**Finding the share of Y replaced by Pb that gives YS (rock salt) the wanted mean nearest-neighbour distance**

At which share of Y replaced by Pb does YS (rock salt) have a mean nearest-neighbour distance of 2.795 Å? We accept a deviation of 0.010 Å. The calculations use PBEsol in VASP 6.6.1. Only the settings 0, 25, 50, 75 and 100 % can be used for the runs.

First we calculate at 50 %. This gives 2.844 Å. Too high. With only one run, the direction is unknown. So we try 100 % next and get 2.951 Å. We draw a straight line through the last two results. It meets the target at about 27 %. We run at 25 %, the closest setting we have, and get 2.788 Å. That meets the target of 2.795 Å. No more runs are needed.

All runs are collected in the following table, in the order in which they were made.

```
share replaced (%)	mean nearest-neighbour distance (Å)
50	2.844
100	2.951
25	2.788
```